Question: at which pressure does the minimum direct gap of CuBSe2 (I-42d) reach 1.711 eV, within 0.010 eV? We answer this with SCAN calculations in GPAW. Runs can be done at 0, 3, 6 and 12 GPa and nowhere else. Any answer has to come from one of these settings.

The search begins at 6 GPa, with a result of 1.593 eV. The result lies below the target. A second run at 12 GPa should show the direction. It gives 1.490 eV.

A straight line through the last two points hits the target near -0.9 GPa. Running at 0 GPa, the closest setting, gives 1.705 eV. This matches 1.711 eV within the tolerance. No further runs are needed.